### Finding the shear strain between [110] and [001] that gives GeO2 (rutile) the wanted mean nearest-neighbour distance

Here the target is a mean nearest-neighbour distance of 1.889 Å for GeO2 (rutile), within 0.001 Å, and the quantity we vary is the shear strain between [110] and [001]. Calculations are done with PBE in Quantum ESPRESSO. Keep in mind that calculations are available only at 0, +1.5, +3 and +4.5 %, so the answer has to be one of these settings.

At +1.5 %, the first calculation yields 1.895 Å. Since the result lies above the target and a single run shows no trend, we add a run at +3 %. It gives 1.889 Å. That is close enough to the target of 1.889 Å, and the search ends after two runs.